The task is to find, among 8 crystals of space group Amm2, the one with a maximum zone-centre phonon frequency without LO shift of 225.49 cm⁻¹ within 30.00 cm⁻¹. Calculations with PBE+D3(BJ) in VASP treat the candidates one by one. For every candidate, the mean atomic mass is already known and appears in the table.

```json
[
  {"candidate": "Au2ICl", "mean atomic mass (u)": 139.1},
  {"candidate": "MgSn3O4", "mean atomic mass (u)": 55.6},
  {"candidate": "GaAgSeS", "mean atomic mass (u)": 72.2},
  {"candidate": "ZnCd2SnO4", "mean atomic mass (u)": 59.1},
  {"candidate": "ZnSn3O4", "mean atomic mass (u)": 60.7},
  {"candidate": "GePN3", "mean atomic mass (u)": 29.1},
  {"candidate": "SnPN3", "mean atomic mass (u)": 38.3},
  {"candidate": "Au2IBr", "mean atomic mass (u)": 150.2}
]
```

Earlier results for crystals of space group Amm2 show that those with a higher mean atomic mass mostly have a lower maximum zone-centre phonon frequency without LO shift. This guides the choice of candidates.

1. The first candidate is ZnCd2SnO4. Its maximum zone-centre phonon frequency without LO shift is 447.29 cm⁻¹.
2. The result exceeds the target. The search moves to a higher mean atomic mass and takes GaAgSeS (72.2 u), which gives 291.96 cm⁻¹.
3. That is too high, so the next candidate has a higher mean atomic mass: Au2ICl, with a mean atomic mass of 139.1 u. It gives 229.77 cm⁻¹.

The crystal therefore fits the target, which ends the search.